Target: formation energy of -0.40 eV/atom, within 0.08 eV/atom, among 12 crystals of three elements. Method SevenNet-0, program SevenNet 0.13.0, one candidate per run. The candidates are listed with their known mean atomic masses:

```
candidate,structure,mean atomic mass (u)
LiScS2,P3m1,29
Li2CS3,C2/m,20
GdSiO,R-3m,67
AlIn4Sb5,I-4,110
Pd4Se5S3,R3,76
GaPO4,P3_121,27
MnCo2Pt5,Cmmm,144
SrHfO3,cubic perovskite,63
TiMoC2,R-3m,42
HfNbCl6,Fm-3m,61
TaSi3Ge4,P-43m,69
ZnHg2Se3,P3m1,117
```

Among crystals of three elements, earlier results indicate that a higher mean atomic mass mostly goes with a higher formation energy. The choice of candidates was guided by this.

1. First run, GdSiO: formation energy -2.13 eV/atom.
2. Since the result is too low, ZnHg2Se3 follows, its mean atomic mass being higher at 117 u. It gives -0.36 eV/atom.

The crystal sought is therefore this one. No further candidates were examined.